# Finding the share of P replaced by Sb that gives AlInAsP (P3m1) a chosen lattice parameter a

At which share of P replaced by Sb does the lattice parameter a of AlInAsP (P3m1) reach 4.3988 Å, within 0.0100 Å? Calculations with SevenNet-0 in SevenNet answer this. Results can be obtained at 0, 33.3, 66.7 and 100 % only.

The search starts at 0 %. The result is 4.1065 Å.
The first run used a setting at one end of the range. Its value was too low. Only settings on one side remain. The next run uses 66.7 %. It gives 4.3008 Å.
That moved toward the target but stopped short. A run further on, at 100 %, gives 4.3984 Å.
This matches the target of 4.3988 Å within the tolerance. The search stops here.